## Finding the pressure at which HfSnO4 (Cmmm) reached a chosen minimum direct gap

We searched for the pressure at which HfSnO4 (Cmmm) had a minimum direct gap of 2.640 eV, allowing a deviation of 0.020 eV. All runs used PBE in Elk. We did not relax the structures in this step. They had already been relaxed with PBEsol. We restricted ourselves to 0, 2.5, 5 and 7.5 GPa, because no calculations could be carried out at any other setting.

We started at 0 GPa and got 2.406 eV.

We had started at one end of the range, and the result there was already too low. Because no setting lay further out on that side, the search could only continue in the other direction. The next run used 2.5 GPa and returned 2.499 eV.

We had moved the right way but not far enough. The next run, further on at 7.5 GPa, gave 2.670 eV.

Between 2.5 GPa and 7.5 GPa the value had crossed the target. A run at 5 GPa, between the two, gave 2.586 eV.

The search finished with no match. Between the neighbouring settings 5 GPa and 7.5 GPa the result passed through the target of 2.640 eV, but neither run came within the tolerance. The closer of the two was 7.5 GPa, which gave 2.670 eV. A straight line through both results reached the target at about 6.6 GPa.